**Locating the pressure at which Zr4AlN3 (P6_3/mmc) reaches a target mean nearest-neighbour distance**

We search for the pressure at which the mean nearest-neighbour distance of Zr4AlN3 (P6_3/mmc) reaches 2.3181 Å within 0.0020 Å, using PET-OMAD-S calculations in UPET. The available settings are limited to 0, 2.5, 5, 7.5 and 10 GPa.

Our starting point is 0 GPa, with a result of 2.3458 Å. So far the result is too high. From physics, pressure usually brings the atoms closer together. This points to 2.5 GPa, and the run gives 2.3356 Å. From a straight line through the two most recent runs, the target lies at roughly 6.8 GPa. At 7.5 GPa, the closest available setting, we find 2.3169 Å. The search therefore ends after three runs, since the result falls within the tolerance.